The question addressed is at which biaxial strain in the (001) plane the strain normal to the plane of Si (diamond) reaches 0.714 %, within 0.070 %. This is answered by PET-OMat-S calculations in UPET 0.3.1. Runs are possible at -1, -0.5, +0.5 and +1 % and at no other settings.

A first run was made at +1 %, giving -0.783 %. With the value so far being too low, the search is moved towards -0.5 %, because a crystal that is stretched in a plane usually gets thinner across it. This run gives 0.341 %. Drawing a straight line through the last two results gives about -1.00 % for the target. At -1 %, the nearest setting available, 0.708 % was found. The value is accepted, since it falls within the tolerance of the target. The search ends after three runs.